Tuning the in-plane stress of TaV2SbO10 (P4) by biaxial strain in the (001) plane

The task in this entry is to find the biaxial strain in the (001) plane at which the in-plane stress of TaV2SbO10 (P4) comes to 1.07 GPa, with a tolerance of 0.20 GPa. I use PET-OMat-S+D3(BJ) in UPET. Only the settings -1.6, -0.8, +0.8 and +1.6 % are open to calculation.

The first run, at +1.6 %, gives 2.17 GPa. With the value too high at this point, I use the fact that more stretching needs more tensile stress. Accordingly I run -0.8 % next, which gives -1.17 GPa. Drawing a straight line through the two latest results, I expect the target at roughly +0.81 %. The nearest setting I can use is +0.8 %. It gives 0.99 GPa. With this value inside the tolerance, the search is complete after three runs.